### Picking one of the crystals that contain tantalum by its density of states near the Fermi level

Task: which of 11 crystals that contain tantalum has a density of states near the Fermi level of 0.43 states/eV per atom, within 0.02 states/eV per atom? We calculate the density of states near the Fermi level with PBE in FLEUR, one candidate at a time. Before these calculations, the structures were relaxed with a different method, r2SCAN.

For every candidate, the mean atomic mass is known in advance. Here it is.

| candidate | structure | mean atomic mass (u) |
|---|---|---|
| TaNb2C3 | Immm | 67.13 |
| TaSiC2 | P-6m2 | 58.26 |
| ZrTaB2 | P4/mmm | 73.45 |
| HfTaZnPt | P4mm | 154.97 |
| TaWN2 | P3m1 | 98.20 |
| TaAl | Cmmm | 103.97 |
| Ta2SiGe | Pmmm | 115.65 |
| HfTaNb2C4 | Cmmm | 74.16 |
| Ta2CuRu | P4mm | 131.63 |
| TaWSiC | R3m | 101.22 |
| TaGe2Sb | R3m | 111.99 |

We use a trend from earlier results. In crystals that contain tantalum, a higher mean atomic mass usually comes with a higher density of states near the Fermi level.

1. The first candidate is Ta2CuRu. The calculation gives 0.48 states/eV per atom.
2. Too high. We move to a lower mean atomic mass and choose TaGe2Sb, whose mean atomic mass is 111.99 u. The result is 0.57 states/eV per atom.
3. The rule of thumb fails for TaGe2Sb. Its result moved away from the target. So the mean atomic mass alone does not decide it. We go on. Since the result was above the target, I moved to a lower mean atomic mass and tried TaWN2 (98.20 u), which gave 0.75 states/eV per atom.
4. TaWN2 gives a result further from the target. This contradicts the rule of thumb. Other things besides the mean atomic mass matter. We keep searching. Since the value exceeds the target, TaSiC2 follows, with a lower mean atomic mass of 58.26 u. It yields 0.42 states/eV per atom.

This matches the target of 0.43 states/eV per atom. The search ends here.